### Target Young's modulus among crystals of three elements

A Young's modulus of 103.8 GPa, within 5.0 GPa, is looked for among 10 crystals of three elements. Candidates are calculated singly with PET-MAD-S 1.6 in UPET. From earlier calculations, the following values of mean nearest-neighbour distance are available for the candidates:

| candidate | structure | mean nearest-neighbour distance (Å) |
|---|---|---|
| NaLi4F5 | R-3m | 2.0512 |
| BaLiBi | P-6m2 | 3.1353 |
| LiBF4 | P-43m | 1.4957 |
| Ni2NF | P-4m2 | 1.8702 |
| InAuSb2 | P3m1 | 2.7065 |
| Sc4AlN5 | R-3m | 2.1888 |
| Ge5SnN8 | Pm | 1.8471 |
| NaAgAs | P6_3/mmc | 2.8032 |
| GaAlAs2 | P4/mmm | 2.6450 |
| AlGaS3 | Cc | 2.2339 |

Previous calculations on crystals of three elements mostly show a lower Young's modulus for those with a larger mean nearest-neighbour distance. The search was guided accordingly.

A first calculation for InAuSb2 yields 19.2 GPa. The result is below the target. AlGaS3, whose mean nearest-neighbour distance is smaller (2.2339 Å), is calculated next, and 61.9 GPa is obtained. Following a straight line through the last two results, a mean nearest-neighbour distance of about 1.7702 Å should fit. Ge5SnN8, with 1.8471 Å, is the nearest remaining and gives 176.1 GPa. The linear estimate from the last two results is a mean nearest-neighbour distance of about 2.0920 Å. The remaining candidate nearest to that is NaLi4F5, at 2.0512 Å, and it gave 108.0 GPa. Since the result lies within the tolerance of the target, the search among the crystals is ended here, after four runs.